Finding the thickness of a film with (110) faces at which InN (zinc blende) has the required minimum direct gap

For InN (zinc blende), the thickness of a film with (110) faces that gives a minimum direct gap of 0.466 eV, within 0.050 eV, is sought here with PBE in CP2K 2026.2. Calculations can be carried out only at the following settings: 3.6, 7.1, 10.7 and 14.3 Å.

At 3.6 Å, the first run gives 1.231 eV. With the first run at the end of the available range and its result too high, all remaining candidates lie on one side. 10.7 Å is tried next and gives 0.437 eV. Here the result falls within the tolerance, which concludes the search.